Let us find, among 14 crystals that contain tellurium, one whose volume per atom is 11.78 Å³ within 0.50 Å³. We calculate the candidates one by one with PET-MAD-S 1.6+D3(BJ) in UPET.

The table below gives the mean atomic mass of each candidate, which is known beforehand.

| candidate | mean atomic mass (u) |
|---|---|
| BiPTe2Se (R3m) | 114.8 |
| In6Te2SeS3 (Cm) | 93.3 |
| GeTeO4 (Cmmm) | 44.0 |
| Al4Cu4Te3SeS4 (P1) | 59.5 |
| BiSbTe3 (C2/m) | 142.7 |
| Mg4HgTe5 (Imm2) | 93.6 |
| PdPtTe4 (P2_1/c) | 135.3 |
| WMoTe2Se2 (P3m1) | 115.5 |
| AlTe (C2/m) | 77.3 |
| Bi3Te2Se (P3m1) | 160.2 |
| GaIn3Te4 (Pm) | 115.6 |
| MgZn2CdTeS3 (Pmm2) | 61.4 |
| CdAg2SiTe4 (I-42m) | 108.3 |
| Ga12Te9Se2S (P31m) | 90.6 |

Among crystals that contain tellurium, a higher mean atomic mass has mostly gone with a larger volume per atom in earlier results, which tells us where to look. Our first calculation is for AlTe, and it gives a volume per atom of 31.59 Å³. Since the result exceeds the target, the next candidate has a lower mean atomic mass. This is GeTeO4 (44.0 u), which gives 11.83 Å³. So this crystal is the one we were looking for.